Calculations with PW91 in SIESTA 5.4.2 show at which biaxial strain in the (100) plane the volume per atom of Sr3CdFe2O6 (C2/m) comes to 14.23 Å³, within 0.03 Å³. We can compute results at -1.6, -0.8, 0, +0.8 and +1.6 %, and at no other setting.

The search begins at +1.6 %, with a result of 14.81 Å³. The current result is too high. Because stretching a crystal usually gives it more volume, the search turned to +0.8 %, which gave 14.67 Å³.

A straight line through the last two runs reaches the target at about −1.71 %. The nearest available setting is −1.6 %. It gives 14.25 Å³. This matches the target within the tolerance, so the search ends after three runs.